The task is to find, among 9 crystals of space group P4mm, one with a mean nearest-neighbour distance of 2.1489 Å to within 0.0300 Å. Candidates are calculated one by one with vdW-DF-cx in SIESTA 5.4.2.

The candidates and their known mean atomic masses are listed here.

| candidate | mean atomic mass (u) |
|---|---|
| MgSn3O4 | 56 |
| Cu4Te3Se | 89 |
| ZnSnSe2 | 86 |
| Mn4Te3Se | 85 |
| MgGeO2 | 32 |
| La2Al6AgAu | 74 |
| CsNbO3 | 55 |
| MgPbO2 | 66 |
| LiNbO3 | 30 |

In earlier results for crystals of space group P4mm, those with a higher mean atomic mass have mostly shown a larger mean nearest-neighbour distance. The search makes use of this.

The first calculation, for ZnSnSe2, yields 2.6671 Å. The value lies above the target, so MgSn3O4, whose mean atomic mass of 56 u is lower, is calculated next, giving 2.1671 Å. As the value meets the target of 2.1489 Å within the tolerance, the search ends with this crystal.